The question here is which share of Ga replaced by Al sets the band gap of ZnGa4CdO8 (C2/m) to 1.137 eV, within 0.080 eV, and we answer it with PBE calculations in Quantum ESPRESSO. Calculations are possible at 0, 25, 50, 75 and 100 % and at no intermediate or further settings.

We start at 50 % and obtain 1.641 eV.

This lies above the target, and a single run does not show which way to go, so we make a second run at 0 %, which gives 0.773 eV.

A linear estimate from the last two runs places the target near 21 %. We run at 25 %, the closest setting available, and obtain 1.174 eV.

The value falls within the tolerance, and the search concludes here.